This search covers 10 point defects in crystals that contain tantalum. The goal is a maximum gap near the Fermi level of 1.6 eV, within 0.1 eV. Each candidate is calculated in turn with PBEsol in Quantum ESPRESSO 7.5. The table below lists the change in volume per atom of each candidate. These values come from earlier calculations.

```
candidate  crystal structure                      defect  change in volume (%)
ScTaSi2O8              I-4m2  Sb-doped, cell of 36 atoms                   4.1
Ta2O5                   Cmmm                       10% F                   0.9
Ta2NbVO10                 Pm                        5% N                   0.2
Na2TaO3                 C2/m  Cd-doped, cell of 36 atoms                   2.4
K2TaNbO6              P4/mmm  Cl-doped, cell of 30 atoms                   3.9
LiTaO3                   R3c  Pb-doped, cell of 40 atoms                   5.9
TaAlO4                  Cmmm  Ti-doped, cell of 24 atoms                  −1.3
TaNbO5                    Pm                        5% N                   0.6
TaNbV2O10                 P4                        5% N                   0.4
NaLiTa2O6                 R3  Hf-doped, cell of 40 atoms                   1.2
```

Among point defects in crystals that contain tantalum, a larger change in volume per atom usually goes with a larger maximum gap near the Fermi level. The search uses this to pick the next candidate. The first crystal tried is Ta2NbVO10 with 5% N, with a maximum gap near the Fermi level of 0.9 eV. This is too low. So a crystal with a larger change in volume per atom is next: Cd-doped Na2TaO3, with 2.4 %. It gives 2.6 eV. The last two results, joined by a straight line, suggest a change in volume per atom of about 1.1 %. Hf-doped NaLiTa2O6 is nearest among those left, at 1.2 %. It gives 3.2 eV. Hf-doped NaLiTa2O6 did not follow the tendency. Its result is further from the target. The change in volume per atom is not the whole story, and the search goes on. Since the value is too high, we choose TaNbO5 with 5% N, with a smaller change in volume per atom of 0.6 %, and obtain 0.9 eV. From a straight line through the last two results, the change in volume per atom should be about 0.8 %. Ta2O5 with 10% F, with 0.9 %, is the nearest one left. It gives 1.7 eV. This crystal meets the target. No further candidates were checked.